Among 10 films with (10-10) faces, which one has an ionisation energy of 4.2 eV, within 0.1 eV? I find out with PBE calculations in GPAW 26.7.0, one crystal at a time.

From earlier calculations I already know the band gap of every candidate:

```
candidate       crystal structure              film  band gap (eV)
PbS(10-10)                 P6_3mc             7.1 Å           0.91
ZnPbSeS(10-10)             P6_3mc             3.4 Å           1.43
CsInI2(10-10)               P-3m1            13.4 Å           2.47
MgCdSe2(10-10)             P6_3mc             3.7 Å           2.20
MgZnO2(10-10)                R-3m             3.5 Å           1.42
SiC(10-10)                 P6_3mc   8.0 Å, H-capped           2.74
InAs(10-10)              wurtzite            15.1 Å           0.35
InSb(10-10)              wurtzite            12.1 Å           0.48
Si3Sn(10-10)                P-3m1  14.0 Å, H-capped           0.19
TiSiC2(10-10)              P6_3mc            14.0 Å           0.51
```

I choose the candidates using a trend from earlier results: among films with (10-10) faces, the ionisation energy is mostly higher where the band gap is larger. I begin the search with PbS(10-10) and obtain 5.0 eV. I need a lower value, so I go to a crystal with a smaller band gap. For InAs(10-10), with 0.35 eV, I get 4.9 eV. Too high. The next candidate should have a smaller band gap, so I pick Si3Sn(10-10) (0.19 eV), which gives 4.2 eV. The result for Si3Sn(10-10) is 4.2 eV, which meets the target. I stop here after three runs.